## Screening crystals that contain aluminium by longitudinal speed of sound

The search covers 16 crystals that contain aluminium. The goal is a longitudinal speed of sound of 7.19 km/s within 0.20 km/s, calculated for each candidate in turn with PET-OMAD-S in UPET.

We start from known values. The next table gives the mean nearest-neighbour distance of each candidate from earlier work.

| candidate | mean nearest-neighbour distance (Å) |
|---|---|
| Al2GaIn2Sb4As (C2) | 2.643 |
| Al2GaBiAs2 (P3m1) | 2.503 |
| ScAl2Ga3N6 (P-4m2) | 1.938 |
| Al3PtRhIr (P4mm) | 2.593 |
| Al2Ga2InAs5 (Imm2) | 2.477 |
| AlIn5Sb4As2 (P3m1) | 2.694 |
| Al3Ag (I4/mmm) | 2.850 |
| AlN (P4_2/mnm) | 1.868 |
| Al3Ga3Sb5P (Cm) | 2.555 |
| AlCuAg (Imma) | 2.576 |
| AlGaAsP (Pm) | 2.382 |
| Al3InP4 (I-42m) | 2.387 |
| Al2GaSb2N (Imm2) | 2.177 |
| AlGaBP3 (P3m1) | 2.160 |
| Sc2AlNi3 (P-3m1) | 2.580 |
| Al4InSb5 (R3m) | 2.677 |

Among crystals that contain aluminium, those with a larger mean nearest-neighbour distance mostly have a lower longitudinal speed of sound in earlier results, and this guides our choice.

Sc2AlNi3 comes first, with a longitudinal speed of sound of 5.63 km/s. To raise the value, you take Al3InP4, with a smaller mean nearest-neighbour distance (2.387 Å), and obtain 6.47 km/s. A straight line through the two latest results reaches the target at a mean nearest-neighbour distance of about 2.222 Å. The best match left is Al2GaSb2N (2.177 Å), and it yields 4.88 km/s. Al2GaSb2N goes against the rule of thumb and takes the value further from the target. Clearly the mean nearest-neighbour distance alone does not decide, and you carry on. To raise the value, you take AlN, with a smaller mean nearest-neighbour distance (1.868 Å), and obtain 9.89 km/s. The last two points suggest, on a straight line, a mean nearest-neighbour distance of roughly 2.035 Å. Among the remaining crystals ScAl2Ga3N6 is closest, at 1.938 Å. Its result is 7.74 km/s. Too high, so you choose AlGaBP3, whose mean nearest-neighbour distance is larger at 2.160 Å. The calculation gives 7.25 km/s. That matches the target of 7.19 km/s, and the search ends after six runs.